How the band gap of SnSiO4 (Cmmm) depends on biaxial strain in the (010) plane: status of the search

The question for SnSiO4 (Cmmm) is at which biaxial strain in the (010) plane its band gap reaches 2.17 eV, within 0.06 eV. I am answering it with revTPSS calculations in VASP 6.6.1. Runs are possible only at -1.2, 0, +1.2 and +2.4 %, so the answer has to come from these settings.

At +2.4 % I get 1.47 eV. First run: extreme setting, value too low. Remaining settings lie on one side. Run at 0 % gives 2.04 eV. The change was in the right direction but too small. At -1.2 %, further along, the result is 2.33 eV. Neither -1.2 % nor 0 % gives a result within the tolerance, although they are neighbouring settings and the target of 2.17 eV lies between their results. The nearest I can get is 0 %, with 2.04 eV. By a straight line between the two results, the target would be reached at about -0.5 %.